**Finding a target volume per atom among crystals that contain cadmium**

Starting from 12 crystals that contain cadmium, candidates were calculated one by one with PBEsol in CP2K 2026.2 to find one with a volume per atom of 25.295 Å³, within 0.900 Å³. The mean atomic mass was available for all candidates before the search and is shown in the following table.

```
candidate	structure	mean atomic mass (u)
CdS	P6_3mc	72.23
SrCdO2	P4/mmm	58.01
BaCdSb2	I4/mmm	123.31
Cd3SeO2	P-3m1	74.70
Cd3HgSe4	Cm	106.71
ZnCdTe2	R3m	108.25
HfCdCuSnO6	R3	56.91
ZnCd2Pd	Pmm2	99.16
CdPbSeS	I-4m2	107.66
CdGeBiN	P3m1	102.01
BaCdPb2	Amm2	166.03
CdPbTe2	P3m1	143.70
```

The choice of the next candidate was guided by earlier results for crystals that contain cadmium: in these, a higher mean atomic mass was mostly found together with a larger volume per atom.

The first candidate was Cd3SeO2, with a volume per atom of 15.961 Å³. The result was below the target, and the next candidate was chosen with a higher mean atomic mass. This was ZnCdTe2 (108.25 u), which gave 31.697 Å³. From the last two results, a straight line pointed to a mean atomic mass of about 94.60 u. The remaining crystal closest to this was ZnCd2Pd, with 99.16 u. Its result was 17.011 Å³. A straight line through the last two results put the target at a mean atomic mass of about 104.29 u. Of the crystals left, CdGeBiN came nearest (102.01 u), and it gave 23.513 Å³. The value fell short of the target, so the search moved to a higher mean atomic mass, taking CdPbSeS (107.66 u). It gave 24.921 Å³. This was the crystal that had been looked for, and the search ended after five runs.